We look for the biaxial strain in the (0001) plane that gives HfS2 (CdI2 type) a mean nearest-neighbour distance of 2.548 Å, to within 0.002 Å. Each run is a PBE+D3(BJ) calculation in VASP. For this search, the available settings are -1.5, 0, +1.5 and +3 %. Values in between cannot be calculated.

At +3 %, the first run gives 2.559 Å.

Our value is too high. Because stretching a crystal usually moves its atoms apart, the search moves toward 0 %. That run gives 2.536 Å.

A straight line through the last two runs reaches the target near +1.6 %. The closest available setting is +1.5 %. It gives 2.547 Å.

The result matches 2.548 Å within the tolerance. We stop here.